At which biaxial strain in the (111) plane does the mean nearest-neighbour distance of Mn2ZnTe4 (spinel) reach 2.7101 Å, give or take 0.0006 Å? Calculations with CHGNet 0.3.0 in the chgnet package can answer that. The choice is limited to the settings that can actually be calculated, namely -1.5, -0.75, 0, +0.75 and +1.5 %.

The first run, at 0 %, gives 2.7068 Å. Physics gives a clear hint here, since stretching a crystal usually moves its atoms apart. As the value so far is too low, the next step is +1.5 %, which yields 2.7134 Å. The last two runs, joined by a straight line, reach the target at roughly +0.75 %. So the next run is at +0.75 %, the nearest setting available, giving 2.7102 Å. This meets the target of 2.7101 Å within the tolerance, so no further runs are needed. In all, the search took three runs.